### A target minimum direct gap among crystals that contain aluminium

We search among 8 crystals that contain aluminium for one with a minimum direct gap of 1.3 eV within 0.1 eV, computing one candidate at a time with r2SCAN+D3(BJ) in VASP.

For each candidate, the mean nearest-neighbour distance is known from earlier calculations. The table lists these values.

```json
[
  {"candidate": "Al3GaSb2As2 (Amm2)", "mean nearest-neighbour distance (Å)": 2.521},
  {"candidate": "Al8Se7S (Pm)", "mean nearest-neighbour distance (Å)": 2.416},
  {"candidate": "ScAlCl6 (R3)", "mean nearest-neighbour distance (Å)": 2.346},
  {"candidate": "InAlSb2 (P3m1)", "mean nearest-neighbour distance (Å)": 2.706},
  {"candidate": "Al3Ga2As5 (I-4m2)", "mean nearest-neighbour distance (Å)": 2.444},
  {"candidate": "Al3SbAs2 (Imm2)", "mean nearest-neighbour distance (Å)": 2.481},
  {"candidate": "Al3Sb2As (I-4m2)", "mean nearest-neighbour distance (Å)": 2.572},
  {"candidate": "Al2InP3 (P3m1)", "mean nearest-neighbour distance (Å)": 2.381}
]
```

Among crystals that contain aluminium, a larger mean nearest-neighbour distance has mostly gone together with a smaller minimum direct gap in earlier results, and the search makes use of this. The search opens with Al3GaSb2As2. Its minimum direct gap is 0.8 eV. The result lies below the target. We move to a smaller mean nearest-neighbour distance and choose Al3SbAs2 (2.481 Å), which yields 1.3 eV. This crystal is the one the search looks for, and the search ends after two runs.